The task is to find the biaxial strain in the (0001) plane at which In6As5N (P31m) has a volume per atom of 25.471 Å³, give or take 0.090 Å³. We use PET-OMat-S+D3(BJ) in UPET and try one setting after another. Only -2.4, -1.2, 0, +1.2 and +2.4 % are available as settings for the runs, and any answer must be chosen from among them.

At 0 %, the starting point of the search, the result is 25.918 Å³. With a value that is too high, we can use what physics tells us to pick the next setting. In this case stretching a crystal usually gives it more volume, which points toward -2.4 %, and that setting gives 25.039 Å³.

A linear estimate from the last two runs points to roughly -1.2 %. The nearest setting we can use is -1.2 %, which gives 25.477 Å³. The result lies within the tolerance, which means the search is finished. Reaching 25.471 Å³ took three runs.